Below, 14 films that contain lead are examined one at a time until one has a minimum direct gap within 0.08 eV of 1.28 eV. Each minimum direct gap is calculated with PBEsol in Quantum ESPRESSO.

Earlier calculations provide the mean nearest-neighbour distance for all candidates. They are collected here.

```
candidate          crystal structure                     film  mean nearest-neighbour distance (Å)
PbS(110)                   rock salt                    8.3 Å                                 2.73
Ba3Pb2S5(110)                      –  11 Å, Pb at the surface                                 2.97
Pb2TeS(11-20)                   R-3m                    4.4 Å                                 2.78
CaPbS2(11-20)                   R-3m                    4.1 Å                                 2.66
Sn4PbSe5(110)                 I4/mmm                    9.0 Å                                 2.91
Pb4TeSe2S(100)                I4/mmm                   12.3 Å                                 2.86
SnPb2Te2Se(11-20)              P-3m1                    8.9 Å                                 2.91
Pb4SeS3(11-20)                  R-3m                    4.2 Å                                 2.71
SnPb4TeSe4(11-20)                R3m                    4.3 Å                                 2.81
YVPb2O6(010)                    Amm2                   12.4 Å                                 1.97
MgPbSeS(11-20)                   R3m                    8.0 Å                                 2.55
Pb5SeS4(11-20)                  R-3m                    4.2 Å                                 2.70
Pb5TeSe2S2(100)                 I4mm                    8.6 Å                                 2.82
PbF2(010)                       Pnma                    7.7 Å                                 2.35
```

For films that contain lead, earlier results suggest that a larger mean nearest-neighbour distance usually comes with a smaller minimum direct gap, and the search follows this.

Starting with Pb4TeSe2S(100), we obtain 0.62 eV. The value lies below the target. The next candidate, Pb5SeS4(11-20), has a smaller mean nearest-neighbour distance of 2.70 Å and yields 1.70 eV. From a linear estimate based on the last two results, the target should lie at a mean nearest-neighbour distance of roughly 2.76 Å. We take Pb2TeS(11-20), whose mean nearest-neighbour distance of 2.78 Å is nearest, and get 1.58 eV. The value is too high, which points to a larger mean nearest-neighbour distance. The next choice, Pb5TeSe2S2(100) at 2.82 Å, yields 0.91 eV. Too low. Moving to a smaller mean nearest-neighbour distance, the search takes SnPb4TeSe4(11-20), at 2.81 Å, which returns 1.32 eV. This crystal meets the target of 1.28 eV, and the search stops after five runs.